We want the biaxial strain in the (100) plane at which ZrTiSe4 (P2/m) has a density of 5.85 g/cm³, to within 0.01 g/cm³. To find it we run LDA in CP2K 2026.2 at several settings. Only -1, -0.5, 0, +0.5 and +1 % are available as settings for a run.

At 0 % the result is 5.76 g/cm³. The current result is too low. It helps to recall that stretching a crystal usually lowers its density. Following that, we moved to -1 %, with a result of 5.85 g/cm³. That is within the tolerance, so the search ends here.